**Screening of crystals that contain cadmium for a chosen value of the elastic constant C44**

I ask which of 13 crystals that contain cadmium has an elastic constant C44 of 22.1 GPa, within 2.0 GPa, and calculate the elastic constant C44 one candidate at a time with PET-OMAD-S in UPET 0.3.1. From earlier calculations, I have the following values of volume per atom for the candidates.

```
candidate,structure,volume per atom (Å³)
Zn3Cd2TeS4,R3m,22.9
InCdAsS,R3m,26.6
CdIr4,R-3m,14.8
CdTiO3,R-3,11.7
BaSrCd10,P6/mmm,24.7
Zn3CdS4,P3m1,20.5
Zn2Cd2TeS3,P3m1,23.9
ZrCd3,I4/mmm,20.4
CdAg,CsCl type,18.1
CdO,P4_2/mnm,16.8
CdSnO3,R-3,13.0
Cd4HgSeS4,I-4m2,25.5
Cd7SeS6,R3m,25.2
```

I guide the selection by a trend seen in earlier results for crystals that contain cadmium: a larger volume per atom mostly comes with a lower elastic constant C44.

The first candidate is CdIr4, for which I obtain 84.5 GPa.

Too high. A crystal with a larger volume per atom comes next, namely InCdAsS at 26.6 Å³, which gives 17.3 GPa.

From a linear estimate based on the last two results, I expect the target near a volume per atom of 25.8 Å³. The nearest remaining candidate is Cd4HgSeS4, at 25.5 Å³, which yields 22.9 GPa.

I therefore take this crystal as the one I was looking for, since its result meets the target within the tolerance. In total I made three runs.